We look for an ionisation energy of 7.51 eV, within 0.09 eV, among 8 films that contain oxygen. Each candidate gets its own LDA calculation in GPAW. All structures come from an earlier relaxation with PBE. Earlier calculations give the band gap for each candidate. The values are listed below.

\begin{tabular}{lrrr}
\hline
candidate & crystal structure & film & band gap (eV) \\
\hline
ZnO(10-10) & wurtzite & 11.4 Å & 0.9 \\
HfO2(001) & P2\_1/c & 10.6 Å & 4.0 \\
Si2SnO6(001) & C2/c & 10.2 Å & 1.2 \\
HfSiO4(110) & F-43m & 11.7 Å & 0.8 \\
GeSnO4(110) & I4\_1md & 9.4 Å & 1.4 \\
Bi2SeO2(101) & I4/mmm & 11.2 Å & 1.2 \\
Si2N2O(010) & Cmc2\_1 & 11.1 Å & 3.1 \\
MgZnO2(10-10) & R-3m & 5.3 Å & 0.9 \\
\hline
\end{tabular}

Among films that contain oxygen, those with a larger band gap mostly have a higher ionisation energy. We use this trend to choose the next candidate.

First comes Bi2SeO2(101). The calculated ionisation energy is 4.86 eV. Too low. Next comes HfO2(001), whose band gap is larger at 4.0 eV. Its result is 7.55 eV. This crystal meets the target. No further candidates are needed.